This memo tracks a search on TiTa2C3 (Immm). The thickness of a film with (001) faces is varied until the work function is 4.024 eV within 0.004 eV. All runs use PBE in GPAW. The calculations cover 4.7, 9.4, 14.1 and 18.8 Å. No other settings are available.

The first run is at 4.7 Å. It gives 4.164 eV. The first run used a setting at the end of the range. Its result was too high. Only settings on one side remain. The next run uses 14.1 Å. It gives 4.036 eV. Still short of the target. We continue in the same direction to 18.8 Å and get 4.027 eV. That meets the target of 4.024 eV within the tolerance. No further runs are needed.